Among 10 crystals of space group Imm2, one with a maximum zone-centre phonon frequency without LO shift of 658.32 cm⁻¹, within 10.00 cm⁻¹, is sought. Candidates are calculated one at a time with MACE-MPA-0 in MACE. The volume per atom of each candidate, known from earlier calculations, is listed below.

| candidate | volume per atom (Å³) |
|---|---|
| Si4Ge3Sn3 | 25.21 |
| Zn2Hg2SnS5 | 24.86 |
| Na2Sb2SeO3 | 20.22 |
| TaSi4C5 | 11.30 |
| GePb3C2 | 22.32 |
| Ta4GeSnC4 | 16.27 |
| YAl3InN5 | 10.75 |
| ZrTiNbN3 | 10.99 |
| Hf3Ti2Nb2C7 | 11.60 |
| Al3B2Sb4As | 23.72 |

The choice is guided by earlier results for crystals of space group Imm2, in which the maximum zone-centre phonon frequency without LO shift is mostly lower where the volume per atom is larger.

For Na2Sb2SeO3, the first candidate, the maximum zone-centre phonon frequency without LO shift comes out as 483.87 cm⁻¹.

This result is too low, so a crystal with a smaller volume per atom is taken next: Hf3Ti2Nb2C7, with a volume per atom of 11.60 Å³. It gives 664.58 cm⁻¹.

With this value inside the tolerance, the search is complete after two runs.